For RbAgO (I4/mmm), we look for the biaxial strain in the (001) plane at which the volume per atom equals 24.192 Å³ to within 0.030 Å³. Each run uses r2SCAN in VASP 6.6.1. The setting can take the values -1.5, -1, -0.5 and 0 %, and runs at intermediate settings are not possible.

At 0 %, the first result is 24.404 Å³. So far the result is too high. It is known that stretching a crystal usually gives it more volume. This points to −1 % as the next setting, which yields 24.015 Å³. From the last two runs, a linear estimate gives −0.54 %. At −0.5 %, the closest available setting, the result is 24.191 Å³. With this, the target is met and the search is complete.